### Candidates among crystals of four elements for a required minimum direct gap

Among 15 crystals of four elements, the one with a minimum direct gap of 1.36 eV, within 0.20 eV, was sought. The minimum direct gap was calculated for one candidate at a time with GLLB-SC in GPAW 26.7.0. The geometries were taken from an earlier relaxation with r2SCAN.

The candidates are listed below together with their known mean atomic mass.

| candidate | structure | mean atomic mass (u) |
|---|---|---|
| MgCdHgSe3 | P3m1 | 95.7 |
| Al2GaInN4 | Cm | 36.8 |
| BeCd2SeS2 | Imm2 | 62.8 |
| MgZnCd2Te4 | Pm | 103.1 |
| Mg3Zn2Pb3S8 | C2/m | 67.6 |
| TiSn3Se2S6 | C2 | 62.9 |
| Zr2HfGeO8 | Cm | 46.8 |
| Hf2Ti2SeS7 | Cm | 63.0 |
| CdAg2GeS4 | Pmn2_1 | 66.1 |
| Ba2ZrHfO6 | Fm-3m | 64.0 |
| ZrHfTi2O8 | Cm | 41.1 |
| ZrTi2GeO8 | Cm | 32.3 |
| HfTi2GeO8 | P2 | 39.6 |
| Ba2HfTiO6 | Pmm2 | 59.7 |
| HfSnS3O | Cm | 68.2 |

In the search, use was made of the tendency, seen in earlier results for crystals of four elements, of a higher mean atomic mass to go mostly with a smaller minimum direct gap.

First, Mg3Zn2Pb3S8 was calculated, yielding a minimum direct gap of 2.26 eV. As the value exceeded the target, MgCdHgSe3, whose mean atomic mass is higher at 95.7 u, was calculated next and gave 1.00 eV. A crystal with a lower mean atomic mass was needed after this low value, and HfSnS3O, at 68.2 u, was calculated, giving 1.49 eV. This crystal was therefore identified as the one sought, after three runs.